Problem: find the strain along [001] under uniaxial stress for which the calculated volume per atom of Lu2S3 (Pnma) lies within 0.020 Å³ of 20.281 Å³. Method: r2SCAN, in VASP 6.6.1. Only the following settings are available for runs: -2, -1, 0, +1 and +2 %.

At +2 %, the starting point, the result is 20.547 Å³. Our current result is too high. We know that stretching a crystal usually gives it more volume, and this tells us to move to 0 %. There the value is 20.380 Å³. From a straight line through the last two points we estimate −1.2 %. The closest setting available is −1 %, giving 20.288 Å³. This result is close enough to the target of 20.281 Å³, and we stop here after three runs.